Matching a target surface energy within a set of films with (110) faces that contain nitrogen

Out of 9 films with (110) faces that contain nitrogen, which one has a surface energy of 0.869 J/m², to within 0.060 J/m²? I calculated the candidates one by one with PET-OMat-S in UPET. The mean nearest-neighbour distance values below come from earlier calculations, one for each candidate.

| candidate | crystal structure | film | mean nearest-neighbour distance (Å) |
|---|---|---|---|
| YScN2(110) | P4/mmm | 11.8 Å | 2.2776 |
| ZrN(110) | rock salt | 11.3 Å | 2.2170 |
| Ti2N(110) | I4_1/amd | 5.8 Å | 1.9806 |
| ZrNbCN(110) | P4/mmm | 9.1 Å | 2.2021 |
| Hf3C2N(110) | I4/mmm | 9.1 Å | 2.2468 |
| ScN(110) | rock salt | 6.3 Å | 2.0761 |
| Nb2Cr2CN(110) | P4mm | 4.3 Å | 2.0445 |
| YAl2N3(110) | Cmc2_1 | 15.0 Å | 1.9388 |
| GdYN2(110) | P4/mmm | 9.8 Å | 2.3521 |

Earlier results for films with (110) faces that contain nitrogen suggest that a larger mean nearest-neighbour distance usually goes with a lower surface energy, and we use that to guide the choice.

Starting with Ti2N(110), the calculated surface energy is 2.525 J/m². The value is above the target. A crystal with a larger mean nearest-neighbour distance is needed, so I took GdYN2(110) (mean nearest-neighbour distance of 2.3521 Å), and it gives 0.903 J/m². So this is the one, and the search ends after two runs.